Calculations with r2SCAN in GPAW are used to determine the pressure at which the change in volume per atom of MgCd2S3 (P6_3mc) equals -8.0 %, within 0.3 %. Only a limited set of settings is available for the calculations, namely 1.5, 3, 4.5 and 6 GPa.

The first run, at 4.5 GPa, gives -6.3 %. A value above the target is obtained, and a second point is needed to see the trend. At 3 GPa, the result is -4.4 %. If the last two points are joined by a straight line, the target is met at roughly 5.8 GPa. At 6 GPa, the nearest setting that can be used, the result is -8.0 %. The target of -8.0 % is thus met within the tolerance, and the search is complete after three runs.